**The minimum optical phonon frequency across crystals with the half-Heusler structure and a match to the target**

Here is how I searched 10 crystals with the half-Heusler structure for a minimum optical phonon frequency of 93 cm⁻¹, to within 6 cm⁻¹. Each candidate was calculated separately with LDA in CP2K 2026.2. For each candidate, the volume per atom is known from calculations done before:

```
candidate	volume per atom (Å³)
ZrNiSn	18.1
CsKTe	49.4
MnCoTe	15.8
CsKS	36.8
MnCoS	12.4
FeNiSb	15.6
ZrCoAs	15.6
NiSnSb	20.0
MnCoSe	13.8
TiCoBi	17.2
```

For crystals with the half-Heusler structure, previous results suggest that a larger volume per atom tends to mean a lower minimum optical phonon frequency, and I picked candidates accordingly.

I began with MnCoSe and found a minimum optical phonon frequency of 198 cm⁻¹.

Too high. Next I took CsKS, whose volume per atom is larger (36.8 Å³), and got 91 cm⁻¹.

So this one fits, and I did not need to look further.